Using rev-vdW-DF2 in Quantum ESPRESSO, we calculate the band gap of 10 sheets that contain tin one by one until a value of 0.4 eV, within 0.1 eV, is found. The table below lists the mean nearest-neighbour distance of each candidate, as known from earlier calculations.

```
candidate                     form  mean nearest-neighbour distance (Å)
SnSb2Te4                  2 layers                                3.078
BaSnF4                    2 layers                                2.342
GeSn2Se6              single layer                                2.622
GeSnSb4Te8            single layer                                3.018
PtSnS4                    2 layers                                2.436
HfSnTe2Se2                2 layers                                2.744
SnBiSbS4              single layer                                2.784
SnSeS       turned 180°, Se over S                                2.644
PtSn2S6                   2 layers                                2.479
CaSnTeSe2             single layer                                2.837
```

For sheets that contain tin, earlier results indicate that the band gap is mostly smaller where the mean nearest-neighbour distance is larger. The choice of candidates follows this trend. Our first calculation is for GeSnSb4Te8, and the result is 0.6 eV. Since the value is too high, we choose SnSb2Te4, which has a larger mean nearest-neighbour distance of 3.078 Å. The calculation yields 0.4 eV. This is close enough to the target of 0.4 eV, so this is the crystal we set out to find.